The question is at which biaxial strain in the (0001) plane the band gap of NaCoO2 (R-3m) reaches 2.364 eV, within 0.009 eV. I answered it with calculations using AM05+U in VASP 6.6.1. Keep in mind that calculations could only be done for -2, -1, 0, +1 and +2 %.

Starting at 0 %, the result is 2.280 eV. To see which way to go from a value that is too low, a second run at +2 % is needed. It gives 2.184 eV. A straight line through the last two runs reaches the target at about -1.8 %. The nearest available setting is -2 %, which gives 2.369 eV. With that, the target is met within tolerance and no further runs are needed.